### Screening crystals of space group F-43m that contain tin by Fermi velocity

Using GPAW with revPBE, we calculate the Fermi velocity of 9 crystals of space group F-43m that contain tin, one at a time, looking for a value of 5.62 ×10⁵ m/s within 0.20 ×10⁵ m/s.

From previous calculations we already know the volume per atom of each candidate. These values are collected in the following table.

```
candidate  volume per atom (Å³)
CoNi2Sn                  13.354
Ni2AuSn                  15.569
Ni2AgSn                  15.392
InAuPtSn                 20.641
Ni2PdSn                  14.631
CuAuPtSn                 17.296
Cu2AgSn                  16.916
LiMgPtSn                 17.463
Ni2CuSn                  13.761
```

In earlier results for crystals of space group F-43m that contain tin, crystals with a larger volume per atom have usually had a higher Fermi velocity. The search makes use of this trend.

1. We start with InAuPtSn. Its Fermi velocity is calculated to be 8.61 ×10⁵ m/s.
2. To bring the value down, we pick a crystal with a smaller volume per atom: CuAuPtSn, at 17.296 Å³. This gives 8.52 ×10⁵ m/s.
3. The value lies above the target, and the next choice is therefore Ni2PdSn, with a smaller volume per atom of 14.631 Å³. Its result is 4.90 ×10⁵ m/s.
4. A straight line through the last two results puts the target at a volume per atom of about 15.161 Å³. Of the remaining candidates, Ni2AgSn comes nearest (15.392 Å³), and it gives 5.51 ×10⁵ m/s.

This crystal meets the requirement, so no further candidates need to be checked.